We searched among 12 films that contain chlorine for one with a minimum direct gap of 2.72 eV, within 0.10 eV, calculating the minimum direct gap with PBE in Quantum ESPRESSO for one candidate at a time. For each candidate, the mean nearest-neighbour distance obtained in earlier calculations is given in the table below.

| candidate | crystal structure | film | mean nearest-neighbour distance (Å) |
|---|---|---|---|
| CaCdAsCl(11-20) | P-6m2 | 4.7 Å | 2.63 |
| Rb2TiCl6(111) | Fm-3m | 17.7 Å | 2.62 |
| GaAgSbCl(11-20) | R3m | 8.7 Å | 2.50 |
| K2NaCl3(11-20) | P-3m1 | 4.3 Å | 2.83 |
| Cd2AsCl(11-20) | P3m1 | 6.8 Å | 2.59 |
| Cs3K2Cl5(110) | P4/mmm | 11.5 Å | 3.37 |
| AgCl(001) | rock salt | 5.6 Å | 2.74 |
| CsAgCl2(001) | Cmcm | 11.6 Å | 2.81 |
| BaBrCl(100) | P4/nmm | 4.9 Å | 3.12 |
| K2PtCl6(111) | Fm-3m | 5.8 Å | 2.55 |
| CsK3Cl4(11-20) | R-3m | 6.9 Å | 3.17 |
| Na5Br4Cl(100) | I4/mmm | 8.4 Å | 2.86 |

Among films that contain chlorine, earlier results indicate that a larger mean nearest-neighbour distance is mostly accompanied by a larger minimum direct gap. This relation was used to select the next candidate.

We began with K2PtCl6(111), for which the calculation yields 2.13 eV. As the value lies below the target, the search continued with CaCdAsCl(11-20), which has a larger mean nearest-neighbour distance of 2.63 Å and gives 2.00 eV. Contrary to the rule of thumb, the result for CaCdAsCl(11-20) moved away from the target, indicating that the mean nearest-neighbour distance is not the sole factor, and the search continued with the remaining candidates. As the value lies below the target, the search continued with CsAgCl2(001), which has a larger mean nearest-neighbour distance of 2.81 Å and gives 2.72 eV. This candidate is accordingly the crystal in question, which brought the search to an end.